## A search for a target change in volume per atom of LiAl (Fd-3m) by adjusting the pressure

Calculations with RPBE in VASP are used to find the pressure at which LiAl (Fd-3m) has a change in volume per atom of -14.3 %, to within 0.7 %. At settings other than 5, 10, 15 and 20 GPa, no runs could be done.

The search begins at 15 GPa, and the result there is -19.1 %.

Too low so far, and with only one run the direction is not known. A second run at 20 GPa gives -22.7 %.

A straight line through the last two runs reaches the target at about 8.3 GPa. The nearest available setting is 10 GPa, which gives -14.5 %.

The result lies close enough to -14.3 % to count as a match, and the search stopped here.